## Which of the crystals of four elements has the wanted formation energy?

The aim is to find, among 10 crystals of four elements, a crystal whose formation energy is −2.000 eV/atom within 0.090 eV/atom. We calculate one candidate after another, using PBEsol in GPAW.

For every candidate we already know the mean atomic mass, given in the following table.

| candidate | mean atomic mass (u) |
|---|---|
| V10SiPbB4 (I422) | 49.25 |
| Mn3FeCo4P4 (Pm) | 48.36 |
| SiGeSn2O8 (P-1) | 38.84 |
| GaAgAsBr (Cc) | 83.10 |
| Rb2NbAsP (Immm) | 73.95 |
| SrTi2GeO6 (P4mm) | 35.20 |
| Rb2ScTlCl6 (Fm-3m) | 63.30 |
| Co4NiPdS8 (F-43m) | 46.95 |
| Sn2Pb4P2O13 (Imm2) | 63.63 |
| Mg2SiSnO6 (R3) | 29.14 |

Among crystals of four elements, a higher mean atomic mass has mostly gone together with a higher formation energy in earlier results. This helps us decide which candidate to try.

Rb2NbAsP goes first, with a formation energy of −0.025 eV/atom. To bring the result down, we choose SiGeSn2O8, whose mean atomic mass is lower at 38.84 u. The calculation gives −1.944 eV/atom. Its value matches the target of −2.000 eV/atom within the tolerance, so this is the crystal the search was meant to find.